**Tuning the density of Al2O3 (C2/m) by biaxial strain in the (001) plane**

Using VASP with PBEsol, I determine at which biaxial strain in the (001) plane the density of Al2O3 (C2/m) is 3.69 g/cm³, to within 0.01 g/cm³. The set of settings I can compute is fixed to -3, -2, -1 and 0 %, and no other setting can be checked.

My first calculation is at 0 %, with a result of 3.59 g/cm³. So far the value is too low. It is known that stretching a crystal usually lowers its density. I therefore choose -2 % as the next setting and obtain 3.69 g/cm³. With this the target is met, and I close the search after two runs.